# Search over share of Al replaced by Sc for the wanted density of YAl3O6 (R3)

The question for YAl3O6 (R3) is at which share of Al replaced by Sc its density reaches 4.350 g/cm³, within 0.010 g/cm³. We are answering it with r2SCAN+rVV10 calculations in the unnamed code. We can carry out the calculations at 0, 33.3, 66.7 and 100 %, and at no other settings.

We started at 33.3 % and got 4.487 g/cm³. Since the value is too high and one run can't show the direction, we checked 0 % as well, which gives 4.630 g/cm³.

A linear estimate from the last two runs points to about 65 %. The nearest available setting is 66.7 %, and it gives 4.388 g/cm³. The value moved toward the target but fell short, so the next run is further along, at 100 %, giving 4.352 g/cm³. That result falls inside the tolerance, which completes the search.